In this protocol the band gap of 12 crystals that contain gallium is calculated one crystal after the other with HSE06 in VASP 6.6.1 until one of them reaches 2.6 eV within 0.2 eV. The structures used here were not relaxed in the present calculations but had previously been relaxed with PBEsol.

To guide the search, we use the mean atomic mass, which is known for each candidate and is shown below.

```
candidate     structure  mean atomic mass (u)
Y2GaInO6          P-3m1                 45.83
GaFe3O6              R3                 33.33
CaGaGeH            P3m1                 45.86
GaAlP2               Pm                 39.66
ScGaO3              R3m                 32.54
AlGa3SbAs3         P3m1                 72.83
AlGa2N3           I-4m2                 34.74
Al5GaN6              R3                 24.06
Mg2Sc2AlGaO8         Pm                 25.94
MgGa2TeSe3           P1                 75.47
Ga3InN4           P-43m                 47.50
Al2GaInN4           R3m                 36.82
```

Earlier results for crystals that contain gallium show that those with a higher mean atomic mass mostly have a smaller band gap, and this guides the choice of the next candidate.

1. We begin with Ga3InN4, and the calculation gives 2.2 eV.
2. Because the last result is too low, we move to Y2GaInO6, whose mean atomic mass of 45.83 u is lower. The calculation yields 2.7 eV.

With this value inside the tolerance, the crystal sought has been found, and the search ends after two runs.